Which of 9 crystals that contain hafnium has a formation energy of -0.4767 eV/atom, within 0.1000 eV/atom? We calculate the formation energy with PBE in CP2K, one candidate at a time. The table below lists the mean atomic mass of each candidate, which is already known:

```
candidate   structure  mean atomic mass (u)
HfTaSi           Fmmm                129.17
CsHf2P2        I4/mmm                110.37
SrLi2HfGe2      P-62m                 70.88
HfTaO4         I4_1/a                 70.57
Zr3HfSi4           Pm                 70.56
Hf4ZnSi          I422                134.57
Ba3HfTi2O9       Pmm2                 55.35
Ba2HfMnO6      P4/mmm                 60.41
HfSnO4           Cmmm                 60.20
```

The choice follows a trend from earlier results for crystals that contain hafnium: those with a higher mean atomic mass mostly have a higher formation energy.

The first candidate, Ba2HfMnO6, gives -2.7919 eV/atom. A higher mean atomic mass should raise the value, so we try HfTaSi (129.17 u) and find -0.6634 eV/atom. Too low, so we pick a crystal with a higher mean atomic mass, namely Hf4ZnSi at 134.57 u. It yields -0.4223 eV/atom. After three runs, Hf4ZnSi gives -0.4223 eV/atom and meets the target of -0.4767 eV/atom.